Which of 11 crystals that contain barium has a degree of spin polarisation near the Fermi level of 56 %, within 2 %? The degree of spin polarisation near the Fermi level is calculated with PBEsol in GPAW 26.7.0, one candidate at a time. All calculations start from structures that had been relaxed with PBE.

For all candidates, the mean atomic mass is known in advance:

\begin{tabular}{lrr}
\hline
candidate & structure & mean atomic mass (u) \\
\hline
Ba2NbFeO6 & Amm2 & 52 \\
BaSrV2S6 & P-6m2 & 52 \\
Ba2FeMoO6 & Fm-3m & 52 \\
BaCr2As2 & I4/mmm & 78 \\
Cs2BaTiS4 & P-3m1 & 72 \\
Ba2TiRuO6 & Fm-3m & 52 \\
BaSrFeBiSe6 & F-43m & 96 \\
Ba2RuSnO6 & P4/mmm & 59 \\
BaSrCrBiSe6 & F-43m & 96 \\
BaSrMgReO6 & F-43m & 53 \\
Ba2TaRuO6 & P4/mmm & 65 \\
\hline
\end{tabular}

Among crystals that contain barium, a higher mean atomic mass mostly goes with a lower degree of spin polarisation near the Fermi level, as earlier results show. The search uses this to pick candidates. The calculation for BaSrMgReO6, the first candidate, gives 48 %. Below the target: the next choice is Ba2NbFeO6, with a lower mean atomic mass of 52 u, giving 55 %. This crystal is the one sought, and the search ends.